### Screening single layers to match a target effective electron mass

Which of 11 single layers had an effective electron mass of 0.7 mₑ, within 0.1 mₑ? To find out, we calculated the effective electron mass of one candidate at a time, using PBE+D3(BJ) in Quantum ESPRESSO. Before starting, we collected the minimum direct gap of every candidate from earlier calculations, as shown in the following table.

| candidate | minimum direct gap (eV) |
|---|---|
| Bi2TeSe2 | 1.3 |
| PbI2 | 2.9 |
| GaIn5Te2Se4 | 1.1 |
| LiIO4 | 2.9 |
| Sb2IBrO2 | 1.9 |
| GaB3AsN3 | 0.7 |
| Bi2Se3 | 1.3 |
| SrH4O3 | 4.4 |
| HgPbTe2 | 0.5 |
| CdHgBr4 | 2.2 |
| In8Se5S3 | 1.8 |

We used a trend seen in earlier results for single layers: those with a larger minimum direct gap mostly had a larger effective electron mass. This guided which candidate we picked. The first candidate was Bi2Se3, and its effective electron mass came out as 0.1 mₑ. The result was below the target. We therefore picked PbI2, with a larger minimum direct gap of 2.9 eV, and got 0.3 mₑ. Too low. We moved to a crystal with a larger minimum direct gap and chose SrH4O3, at 4.4 eV. Its result was 0.7 mₑ. Its result fell within the tolerance of the target, and we ended the search after three runs.